### Tuning Cd4Te2SeS (Amm2) to a chosen density by varying the share of Cd replaced by Zn

The question here is at which share of Cd replaced by Zn the density of Cd4Te2SeS (Amm2) reaches 5.503 g/cm³, within 0.020 g/cm³. We answer it with Stillinger-Weber calculations in LAMMPS. Runs can be done at 0, 25, 50, 75 and 100 %, but not at any setting in between or beyond.

At 0 %, the first result is 5.658 g/cm³. The first run used the setting at one end of the range, and its value came out too high. That leaves only settings on one side, so the next run uses 50 %. It gives 5.510 g/cm³. That is close enough to the target of 5.503 g/cm³, so the search ends after two runs.